## Which of the crystals that contain sulfur has the wanted minimum direct gap?

Which of 13 crystals that contain sulfur has a minimum direct gap of 1.44 eV, within 0.10 eV? The minimum direct gap is calculated with WC in FLEUR, one candidate at a time. Structures were not relaxed with the method used here but earlier, with LDA. Known in advance is the mean atomic mass of each candidate, as listed here:

| candidate | structure | mean atomic mass (u) |
|---|---|---|
| CdHgS2 | P-4m2 | 94.28 |
| Pb4Te2SeS | C2/m | 149.38 |
| Li2S | antifluorite | 15.31 |
| NaTaSO2 | P4/mmm | 53.60 |
| Cs2ZnS2 | Ibam | 79.06 |
| AgAuS | Cmcm | 112.30 |
| Ga2CS | P3m1 | 45.88 |
| ScCdS2Cl | P2/m | 51.39 |
| InCdS2Cl | P2/m | 65.36 |
| Al2CS | R3m | 24.51 |
| Na2S | antifluorite | 26.01 |
| CdPbS2 | P-4m2 | 95.93 |
| AlCdS2Cl | P2/m | 47.79 |

The choice is guided by earlier results for crystals that contain sulfur, where a smaller minimum direct gap is mostly found together with a higher mean atomic mass.

1. The search begins with ScCdS2Cl, whose minimum direct gap is 1.05 eV.
2. That is too low, so the next candidate should have a lower mean atomic mass: Ga2CS, with 45.88 u. It gives 1.41 eV.

Here the search ends, since this is the crystal we wanted.